We want to find, among 14 crystals of space group P1, one with a band gap of 2.253 eV, give or take 0.100 eV. I calculate the band gap with HSE06@PBE in GPAW for one candidate after the other. These values were computed on structures that had already been relaxed with r2SCAN. The mean atomic mass of each candidate is already known and is listed below.

\begin{tabular}{lr}
\hline
candidate & mean atomic mass (u) \\
\hline
Rb2Au2ICl5 & 86.90 \\
AlInPO5 & 31.60 \\
Zr3HfSe8 & 90.33 \\
CdHg5Te6 & 156.75 \\
Na6B2Se5S & 41.89 \\
CdHg5S6 & 108.98 \\
Cs4Te3Se3 & 115.14 \\
CdHg5Se6 & 132.43 \\
Mg3Si2Ge2SnN8 & 31.57 \\
Zn2CdHg2PbS6 & 86.99 \\
KNaLi6Pb2O8 & 35.90 \\
Zn3Cd2HgS6 & 67.83 \\
SiGeSO3 & 30.13 \\
TaNb5O15 & 42.16 \\
\hline
\end{tabular}

What helps here is that, for crystals of space group P1, earlier results show a higher mean atomic mass mostly going with a smaller band gap. I picked candidates on that basis.

The first calculation, for Mg3Si2Ge2SnN8, gave 2.691 eV.

The result lies above the target. The next candidate was TaNb5O15, with a higher mean atomic mass of 42.16 u, and it gave 4.612 eV.

The result for TaNb5O15 did not follow the rule of thumb and moved away from the target. The mean atomic mass is clearly not the only thing that matters, so I kept going. Since the result is above the target, I moved to a higher mean atomic mass and took Cs4Te3Se3 (115.14 u), which gave 1.401 eV.

Drawing a straight line through the last two results, the target should lie near a mean atomic mass of 95.78 u. The closest remaining candidate is Zr3HfSe8 (90.33 u), which gave 1.259 eV.

Against the rule of thumb, Zr3HfSe8 took the result further from the target. So the mean atomic mass is only part of the picture, and the search continues. Since the result is below the target, I moved to a lower mean atomic mass and took Zn3Cd2HgS6 (67.83 u), which gave 2.210 eV.

That matches the target of 2.253 eV within the tolerance, so this is the crystal I was looking for. It took five runs to find it.